A crystal with a set band gap among crystals that contain arsenic

Goal: find among 8 crystals that contain arsenic one with a band gap of 1.071 eV within 0.050 eV. Candidates are calculated one after another using HSE03 in the unnamed plane-wave code. The crystal structures were relaxed beforehand with PBE.

Candidates and their known mean atomic mass:

```
candidate      structure  mean atomic mass (u)
AlIn2AsP2           P3m1                  65.6
CrAsO4               I-4                  31.8
Ga2SbAs            P-4m2                  84.0
Ge3As4            P6_3/m                  73.9
BAsO4                I-4                  25.0
GaAs         zinc blende                  72.3
AlInAsP             P3m1                  61.9
Ga2In3As3N2           Cm                  73.7
```

For crystals that contain arsenic, earlier results link mean atomic mass and band gap. A higher mean atomic mass mostly means a smaller band gap. The next candidate is chosen on that basis.

The search starts with Ge3As4, which gives 0.000 eV. That is too low. Next comes a crystal with a lower mean atomic mass: AlInAsP, at 61.9 u. It gives 1.252 eV. By a straight line through the last two points, the target lies at a mean atomic mass of about 63.6 u. The next pick is AlIn2AsP2 (65.6 u), which gives 1.098 eV. The target was 1.071 eV. This crystal meets it. No further candidates are needed.